## Adjusting pressure to reach a target lattice thermal conductivity at 300 K in ScNiSb (half-Heusler)

This entry records a search for the pressure at which ScNiSb (half-Heusler) has a lattice thermal conductivity at 300 K of 24.30 W/(m K), to within 0.40 W/(m K). All runs use PBEsol in VASP. The accessible settings are limited to 0, 2.5, 5, 7.5 and 10 GPa, and the answer is therefore confined to these values.

A first calculation was made at 0 GPa. It gave 15.19 W/(m K). Since the first run already sat at the end of the range and fell short of the target, the only settings left to test are on the opposite side. Setting 2.5 GPa was taken next and gave 17.64 W/(m K). A linear estimate from the last two results places the target near 9.3 GPa. The run at 10 GPa, the closest setting available, gave 24.13 W/(m K). The target is thus met within the tolerance, and the search concludes.